A target lattice parameter a among crystals of the CsCl type

We searched 10 crystals of the CsCl type for a lattice parameter a of 3.0259 Å (tolerance 0.0200 Å), calculating one candidate after another with LAK in VASP. Known values of the mean atomic mass for the candidates are as follows.

```
candidate  mean atomic mass (u)
AlRu                         64
VRu                          76
AlIr                        110
AlRh                         65
AlCo                         43
KI                           83
TiMo                         72
TiFe                         52
InPd                        111
GaCo                         64
```

The choice is guided by earlier results for crystals of the CsCl type: in these, a higher mean atomic mass usually comes with a larger lattice parameter a.

The search starts with KI, giving 4.2983 Å.

Above the target, hence a lower mean atomic mass: AlCo, with 43 u, gives 2.8476 Å.

Linearly, the target should lie at a mean atomic mass of about 48 u. The nearest remaining crystal is TiFe (52 u), which gives 2.9861 Å.

Below the target, hence a higher mean atomic mass: AlRu, with 64 u, gives 3.0031 Å.

A straight line through the last two results puts the target at a mean atomic mass of about 80 u. Of those left, VRu comes nearest (76 u), and it gives 3.0218 Å.

This crystal matches the target of 3.0259 Å, and the search stops.